Take TaC (rock salt). We change its pressure until the density is 14.377 g/cm³, within 0.020 g/cm³. The calculations are PBE, done in ABINIT. Nothing between the listed points is computed. The available settings are 0, 2, 4, 6 and 8 GPa.

Start with 6 GPa. The value comes out at 14.547 g/cm³. Right now we are too high. From physics, pressure raises the density. So the next run should use 4 GPa. That run gives 14.460 g/cm³. A linear estimate from the last two points puts the target near 2.1 GPa. We run at 2 GPa, the closest available setting. That gives 14.377 g/cm³. This is close enough. The run at 2 GPa gives 14.377 g/cm³. The search needed three runs.